**Picking one of the crystals of four elements by its effective hole mass**

The target was an effective hole mass of 0.50 mₑ, within 0.08 mₑ, and the candidates were 8 crystals of four elements. I calculated them one at a time with LDA in SIESTA. The geometries came from an earlier relaxation with PBEsol.

The table below lists the minimum direct gap of each candidate, taken from earlier calculations.

| candidate | minimum direct gap (eV) |
|---|---|
| Zn2CdHgS4 (P3m1) | 0.74 |
| Cs2Sn2BrCl5 (Cmmm) | 0.46 |
| ScAlInN3 (I4mm) | 0.85 |
| Cs2Pb2Br3Cl3 (Pmmm) | 1.44 |
| Mg2SiSnO6 (R3) | 3.57 |
| AlGa2In2P5 (R3m) | 0.87 |
| Ba2NbAlO6 (P4/mmm) | 0.75 |
| Li3TlH8N4 (I-4) | 1.59 |

In earlier results for crystals of four elements, the effective hole mass was mostly larger when the minimum direct gap was larger, which I used to pick the next candidate.

The first candidate was Ba2NbAlO6, and its effective hole mass came out as 1.41 mₑ. That was too high, so I took a crystal with a smaller minimum direct gap next: Cs2Sn2BrCl5, with a minimum direct gap of 0.46 eV. It gave 0.06 mₑ. The last two points, on a straight line, pointed to a minimum direct gap of about 0.55 eV. Among the remaining crystals, Zn2CdHgS4 with 0.74 eV was closest. It gave 0.31 mₑ. After three runs, I stopped the search with nothing found. The target was 0.50 mₑ. The results and the search rule put the wanted minimum direct gap between 0.74 eV and 0.75 eV, and no candidate left untried had a minimum direct gap there. The nearest we got was Zn2CdHgS4, with 0.31 mₑ.